Finding the biaxial strain in the (001) plane that gives Na2PtH6 (Fm-3m) a desired volume per atom

Suppose we need the volume per atom of Na2PtH6 (Fm-3m) to be 10.17 Å³, within 0.02 Å³. Calculations with PET-OMat-S+D3(BJ) in UPET tell us which biaxial strain in the (001) plane achieves this. Calculations are available only at the following settings: 0, +1, +2 and +3 %.

We begin at 0 % and obtain 10.05 Å³.

With the result too low, we can rely on a simple physical fact: stretching a crystal usually gives it more volume. The setting that this suggests next is +1 %, and it gives 10.18 Å³. The result lies within the tolerance of the target value, so no further runs are needed.